The pressure at which Cu5Ir (R-3m) reaches a target volume per atom

The question here is which pressure gives Cu5Ir (R-3m) a volume per atom of 12.778 Å³, to within 0.020 Å³. Calculations with PBEsol, run in GPAW 26.7.0, are used to answer it. Within this protocol, a run can be made at each of 0, 1.5, 3 and 6 GPa, and at no setting outside this list.

Starting at 0 GPa, the result is 12.940 Å³. Because pressure lowers the volume per atom, a result that is too high tells us which side to search next. The protocol takes 3 GPa and obtains 12.712 Å³. A straight line through the last two runs reaches the target at about 2.1 GPa. The nearest available setting is 1.5 GPa, which gives 12.822 Å³. No available setting meets the target. The neighbouring settings 1.5 GPa and 3 GPa give results on either side of 12.778 Å³, yet both fall outside the tolerance. Of the two, 1.5 GPa comes closest at 12.822 Å³, and linear interpolation places the target at about 2.1 GPa.